Which biaxial strain in the (001) plane gives NiAu2O4 (I4_1/a) a density of 10.058 g/cm³, within 0.010 g/cm³? This is determined with PBE in VASP 6.6.1. No settings other than -1, -0.5, 0, +0.5 and +1 % are available for runs.

The search starts at +1 %, with a result of 9.896 g/cm³. The value so far is too low. Since stretching a crystal usually lowers its density, the next run uses +0.5 %, which gives 9.949 g/cm³. A linear estimate through the last two results gives about -0.53 %. Nearest available is -0.5 %: 10.053 g/cm³. This meets the target within the tolerance. The search ends after three runs.